Which of 14 crystals that contain magnesium has a band gap of 3.925 eV, within a tolerance of 0.200 eV? To answer this, the band gap of individual candidates is calculated in turn with PBEsol in the unnamed code. Values of the formation energy, obtained in earlier calculations, are available for all candidates and are given below.

```
candidate              formation energy (eV/atom)
Mg2AlGa3O8 (Cm)                            -2.399
MgCd5O6 (P31m)                             -1.285
MgSO4 (Cmcm)                               -2.018
MgAlGaO4 (Cm)                              -2.607
MgAl2O4 (R3m)                              -2.993
MgCdGe (half-Heusler)                      -0.110
MgGa2O4 (R3m)                              -2.194
Sr2Mg3CdBi2Sb2 (Cm)                        -0.629
Mg2ZnCdO4 (P3m1)                           -1.921
MgZnSe2 (R3m)                              -0.926
Mg2Ge3 (C2/m)                              -0.027
MgZnS2 (R3m)                               -1.110
Mg2C3 (C2/m)                                0.201
MgCdO2 (P4/nmm)                            -1.836
```

As earlier results for crystals that contain magnesium show, those with a higher formation energy mostly have a smaller band gap, and this relationship informs the order in which candidates are examined.

The first candidate is Sr2Mg3CdBi2Sb2, with a band gap of 0.621 eV.

Since the result falls short of the target, the next candidate is chosen with a lower formation energy. This is Mg2AlGa3O8, with a formation energy of -2.399 eV/atom, and its calculation yields 2.805 eV.

This value is too low, so a crystal with a lower formation energy is considered next: MgAl2O4, whose formation energy is -2.993 eV/atom. It gives 4.500 eV.

Drawing a straight line through the two most recent results, the target corresponds to a formation energy of roughly -2.791 eV/atom. Among the candidates left, MgAlGaO4, with -2.607 eV/atom, lies closest, and its calculation gives 3.133 eV.

Judging from the results and the rule that guided the search, the wanted crystal should have a formation energy between -2.993 eV/atom and -2.607 eV/atom. Since no untried candidate falls in this range, the search stops at this point. In all, four runs were made. The closest was MgAl2O4, at 4.500 eV, compared with a target of 3.925 eV.